Maximum zone-centre phonon frequency without LO shift among crystals that contain lead

Our aim was to find a candidate among 14 crystals that contain lead with a maximum zone-centre phonon frequency without LO shift within 20.0 cm⁻¹ of 329.1 cm⁻¹. The calculations were done one crystal at a time in MACE with MACE-MPA-0. The table below lists the mean nearest-neighbour distance of each candidate, taken from earlier calculations.

| candidate | structure | mean nearest-neighbour distance (Å) |
|---|---|---|
| KScPb2O6 | Amm2 | 2.19 |
| HfTiPb2O6 | R3m | 2.07 |
| ZnPb2S3 | I4/mmm | 2.48 |
| Na2SnPbO4 | P-6m2 | 2.19 |
| ZrSnPb2O6 | Cm | 2.12 |
| SnPb2SeS2 | P3m1 | 2.98 |
| ZrPb2O6 | C222 | 2.02 |
| Mg3PbTe2Se2 | Cm | 2.71 |
| NbPb2BiO6 | Amm2 | 2.09 |
| Mg2Pb3As3 | P4mm | 2.99 |
| SnPb2Te2Se | Cm | 3.11 |
| ZrTi2PbO6 | I-42m | 2.10 |
| Ag2GePbSe4 | I-4 | 2.56 |
| ScPb2SbO6 | P4/mmm | 2.18 |

Our choice was guided by earlier results for crystals that contain lead, where those with a larger mean nearest-neighbour distance mostly have a lower maximum zone-centre phonon frequency without LO shift.

1. We started with ZrTi2PbO6, which gives 555.3 cm⁻¹.
2. This is higher than we want, so we went to ZnPb2S3, whose mean nearest-neighbour distance of 2.48 Å is larger. We get 329.5 cm⁻¹.

So this is the crystal we were looking for.